The question here is at which biaxial strain in the (001) plane the minimum direct gap of NaMgAs (P4/nmm) reaches 2.534 eV, within 0.006 eV. We answer it with GLLB-SC calculations in GPAW. Structural relaxation had been done separately, with PBE, prior to the calculations reported here. The calculations are restricted to the following settings: -2.4, -1.2, 0, +1.2 and +2.4 %.

The first run, at 0 %, gives 2.610 eV. The value is above the target. Since one run alone does not indicate the direction, we try -2.4 %, which gives 2.656 eV. The direction was wrong. Turning to the other side, a run at +2.4 % gives 2.537 eV. The search is therefore complete after three runs.